### On the biaxial strain in the (001) plane required for a prescribed mean nearest-neighbour distance of ZrHf2Nb2N5 (Immm)

This study seeks the biaxial strain in the (001) plane that brings the mean nearest-neighbour distance of ZrHf2Nb2N5 (Immm) to 2.2225 Å, within 0.0002 Å, by means of PET-OMAD-S calculations with UPET. Calculations could be carried out only at 0, +0.75, +1.5 and +2.25 %.

A first calculation is made at 0 %, giving 2.2113 Å.

The current value is too low. As stretching a crystal usually moves its atoms apart, the appropriate next setting is +1.5 %, for which the calculation returned 2.2226 Å. This falls within the tolerance, and the search is accordingly concluded.